We search for the strain along [0001] under uniaxial stress at which the volume per atom of MgZnO2 (P3m1) reaches 11.90 Å³ within 0.01 Å³, using rigid-ion Morse calculations in LAMMPS 22 Jul 2025. The available settings are limited to -1.6, -0.8, 0, +0.8 and +1.6 %.

We start at −0.8 % and obtain 11.81 Å³. The current value is too low. Since stretching a crystal usually gives it more volume, the next run uses +0.8 % and gives 11.87 Å³. A linear estimate from the last two runs places the target near +1.60 %. We run the closest available setting, +1.6 %, and obtain 11.90 Å³. This satisfies the tolerance, and the search concludes.

The following table collects every run from this section, in the order of execution.

```
strain (%)  volume per atom (Å³)
−0.8                       11.81
0.8                        11.87
1.6                        11.90
```